### How the share of S replaced by Se is chosen to give AgGaS2 (I-42d) a wanted volume per atom

At which share of S replaced by Se does the volume per atom of AgGaS2 (I-42d) come to 22.7 Å³, within 0.2 Å³? This is found out here by a series of calculations with LDA, carried out in CP2K. The choice of settings is limited, since a run can be set up only at 0, 25, 50, 75 and 100 %.

The search is started at 50 %, where 22.0 Å³ is obtained. Here the result lies too low. To find out which way to go, a second run is needed, and it is made at 75 %. A value of 22.8 Å³ is obtained.

The required accuracy has been reached, and the search is finished with two runs. When the results of the runs are interpolated, a setting of about 71.9 % is found for exactly 22.7 Å³.